For 11 crystals of space group R3, the question is which one has a minimum optical phonon frequency of 170 cm⁻¹, give or take 3 cm⁻¹. The minimum optical phonon frequency of each candidate is calculated in turn with MACE-MPA-0 in MACE.

Known values of mean atomic mass for all candidates are listed here.

| candidate | mean atomic mass (u) |
|---|---|
| ZnCdGe2O6 | 41.90 |
| Sc2AlInS6 | 42.41 |
| Ti2CoNiO6 | 30.94 |
| ScGa5N6 | 39.80 |
| Mg2HfTiO6 | 37.10 |
| Ti2MnZnO6 | 31.20 |
| LaSc3O6 | 36.98 |
| Cu2SiGeO6 | 32.38 |
| La5AlO9 | 57.70 |
| CdCuSn2O6 | 50.94 |
| Si3Ge3N8 | 29.59 |

The choice of candidates follows a pattern seen in earlier results for crystals of space group R3: a higher mean atomic mass mostly comes with a lower minimum optical phonon frequency.

First in line is ScGa5N6, with a minimum optical phonon frequency of 134 cm⁻¹. Since the value is below the target, a candidate with a lower mean atomic mass is chosen: Ti2CoNiO6, at 30.94 u. Its result is 130 cm⁻¹. The result for Ti2CoNiO6 moved away from the target, against the rule of thumb, so mean atomic mass is not all that counts. The search goes on. With the result too low, Si3Ge3N8 follows, having a lower mean atomic mass of 29.59 u. It gives 168 cm⁻¹. This crystal is the one that was looked for, found after three runs.